Search over pressure for a chosen volume per atom of CaS (rock salt)

PBE calculations in ABINIT 10.8.3 are used to find the pressure at which CaS (rock salt) has a volume per atom of 23.05 Å³, to within 0.03 Å³. Calculations can be done at 0, 0.5, 1 and 1.5 GPa only.

The first run, at 0 GPa, gives 23.27 Å³. So far the result is too high. Because pressure lowers the volume per atom, the search moves to 0.5 GPa. The result there is 23.06 Å³. This meets the target within the tolerance, and no further runs are needed.